Films that contain gallium: selection of a crystal with a given ionisation energy

A crystal with an ionisation energy of 6.2 eV, within a tolerance of 0.1 eV, is sought among 13 films that contain gallium. Calculations are performed one crystal at a time, with HSE06@PBE in GPAW. The geometries were taken from an earlier relaxation with PBEsol. The following values of band gap were taken from earlier calculations on the candidates.

```
candidate,crystal structure,film,band gap (eV)
Ga4Se5S(010),–,"12 Å, S at the surface",2.177
Al2GaP3(010),Imm2,5.8 Å,1.187
GaInO3(10-11),R-3,8.6 Å,2.747
AlGaInN3(001),P2_1,14.7 Å,2.820
Al2Ga3AsP4(010),Cm,7.8 Å,1.946
GaInAsP(010),Cm,4.1 Å,2.288
GaAl3N4(11-20),P3m1,4.7 Å,3.044
AlGa2As2P(010),Imm2,17.8 Å,1.493
BaGa2As2(010),P2_1/c,14.8 Å,1.424
Li3AlGa2O6(010),C2/m,4.3 Å,3.704
ZnGa2TeS3(101),–,"9 Å, Te at the surface",2.407
AlGa3SbAs3(010),Cm,4.1 Å,2.126
LiGaO2(11-20),R-3m,4.4 Å,3.648
```

The choice of candidates is guided by earlier results for films that contain gallium, in which a larger band gap mostly goes with a higher ionisation energy.

Al2GaP3(010) was calculated first and yielded 6.0 eV.

To bring the value up, the next pick had a larger band gap. It was BaGa2As2(010), whose band gap was 1.424 eV, and the result was 3.8 eV.

The result for BaGa2As2(010) moved away from the target, contrary to the rule of thumb, so the band gap is evidently not the only factor. The search continues. As the last result is too low, Li3AlGa2O6(010), with a larger band gap (3.704 eV), was calculated next and gave 6.7 eV.

A linear estimate from the last two points places the target near a band gap of 3.311 eV. The closest remaining candidate is GaAl3N4(11-20), at 3.044 eV, which yielded 6.3 eV.

This crystal reproduces 6.2 eV within the tolerance and is therefore the one that was looked for.